One at a time, 16 films with (010) faces are calculated with PBE0@PBE in GPAW 26.7.0 until one has an ionisation energy of 5.98 eV, within 0.08 eV. Before these calculations, each structure was relaxed using LDA. From earlier calculations, the candidates have the following values of band gap.

```
candidate        crystal structure                     film  band gap (eV)
SnSiO4(010)                   Cmmm                    6.4 Å           4.31
ZnCdHgS3(010)                 Imm2                    4.0 Å           3.46
Ga3AlAs4(010)                   Cm                    4.0 Å           3.23
ZrHfO4(010)                   Pmmn                    5.3 Å           4.98
Ta2O5(010)                    Cmmm                   13.0 Å           3.48
Al3GaSbAs3(010)                 Cm                    4.1 Å           2.99
Ga2S3(010)                      Cc                    9.5 Å           3.80
GeSe2(010)                    Fdd2                    9.7 Å           3.11
MgZn2S3(010)                    Cc                   17.2 Å           4.65
SrLiSb(010)                   Pnma                    9.5 Å           2.27
ZnCd2Te2Se(010)               Imm2                    8.7 Å           2.69
Si2GeN4(010)                P2_1/m                    5.9 Å           3.73
Al3Sb2As(010)                 Imm2                   19.0 Å           1.75
ZrO2(010)                   P2_1/c                    5.2 Å           4.31
Li2TaNbN4(010)                C2/m                    7.6 Å           2.44
MgZn2SeS2(010)                   –  12 Å, Se at the surface           4.06
```

In earlier results for films with (010) faces, the ionisation energy was mostly higher where the band gap was larger. This rule, limited to films with (010) faces, informs the selection.

1. Ga2S3(010) is calculated first and gives 7.20 eV.
2. That is too high, so next comes a crystal with a smaller band gap: Al3GaSbAs3(010), at 2.99 eV. It gives 6.12 eV.
3. On a linear estimate the target needs a band gap of about 2.89 eV. Among the remaining candidates, ZnCd2Te2Se(010) is closest at 2.69 eV. Its result is 6.00 eV.

This is the crystal that was looked for, so the search ends here.